In this example we search for a value of the biaxial strain in the (0001) plane. At that value, the volume per atom of Al4C3 (R-3m) should be 11.57 Å³, give or take 0.01 Å³. We use PBEsol in Quantum ESPRESSO 7.5 for every run. Only the following settings can be chosen for a run: -0.5, 0, +0.5 and +1 %.

Our starting point is 0 %. There the calculation gives 11.48 Å³. The current value is too low. Here the physics helps, since stretching a crystal usually gives it more volume. The next setting is therefore +0.5 %. It gives 11.57 Å³. This result is within the tolerance. No more runs are needed.